Among 11 crystals that contain zirconium, a crystal with a formation energy of -3.23 eV/atom, within 0.10 eV/atom, is sought. The candidates are calculated individually with PBEsol in GPAW.

Earlier calculations provide the mean nearest-neighbour distance for every candidate, as given in the following table.

```
candidate,structure,mean nearest-neighbour distance (Å)
BaZr2PbO6,Pmm2,2.161
ZrWGe,Ima2,2.662
Zr3Pt,P6_3/mmc,2.905
ZrTe,Pnma,2.849
ZrHfO4,P4/mmm,2.186
Zr3NbC4,Cmmm,2.281
Zr2HfTaSi4,Pmm2,2.668
ZrHfN2,P-3m1,2.280
Sr2ZrTiO6,I4/m,2.100
ZrHfSn2O8,P422,2.031
ZrO2,Pbcn,2.033
```

For crystals that contain zirconium, previous results indicate that the formation energy is mostly higher where the mean nearest-neighbour distance is larger. The choice of candidates is guided accordingly.

1. The first candidate is ZrTe, with a formation energy of -0.96 eV/atom.
2. Since the value exceeds the target, the next candidate has a smaller mean nearest-neighbour distance. This is Zr3NbC4 (2.281 Å), which yields -0.89 eV/atom.
3. Against expectation, Zr3NbC4 gives a value further from the target. Mean nearest-neighbour distance evidently does not decide the outcome alone, and the search proceeds. Since the value exceeds the target, the next candidate has a smaller mean nearest-neighbour distance. This is ZrO2 (2.033 Å), which yields -3.50 eV/atom.
4. Being too low, the last result points to a larger mean nearest-neighbour distance. BaZr2PbO6, with 2.161 Å, is calculated next and gives -2.96 eV/atom.
5. Drawing a straight line through the last two points gives a mean nearest-neighbour distance of approximately 2.097 Å. Among the candidates not yet calculated, Sr2ZrTiO6 (2.100 Å) is nearest, and it gives -3.30 eV/atom.

With this result inside the tolerance, the crystal is identified and the search stops.